Question: which of the 15 crystals that contain magnesium has a minimum direct gap of 1.77 eV, within 0.10 eV? I calculate the minimum direct gap with PBE in GPAW, one candidate at a time. For each candidate the volume per atom is already known from earlier calculations, as follows.

```
candidate           volume per atom (Å³)
Mg3ZnHg2Te6 (P3m1)                 34.30
Mg2GeO4 (P-3m1)                    11.45
MgZnSiGeO6 (R3)                     9.75
Mg2AsI (R3m)                       33.07
MgCdSeS (R3m)                      26.29
MgZnPI (P3m1)                      29.43
MgZn5Hg2Te8 (P3m1)                 31.74
LiMgP (P4/nmm)                     18.97
MgHg2Te3 (I-4m2)                   35.93
MgZn2SeS2 (P3m1)                   22.25
Mg3CdSe2S2 (P3m1)                  25.62
Mg3Te2Se (C222)                    28.07
MgZn3O4 (Pm-3m)                    10.01
MgCuF3 (P2/m)                      13.38
MgS (wurtzite)                     23.08
```

For crystals that contain magnesium, earlier results suggest that the minimum direct gap is mostly smaller where the volume per atom is larger. I pick candidates on that basis. First candidate: MgHg2Te3. Its minimum direct gap comes out as 0.15 eV. Too low. I switch to a smaller volume per atom, choosing MgZn2SeS2 at 22.25 Å³: 1.70 eV. That is the one. I stop here.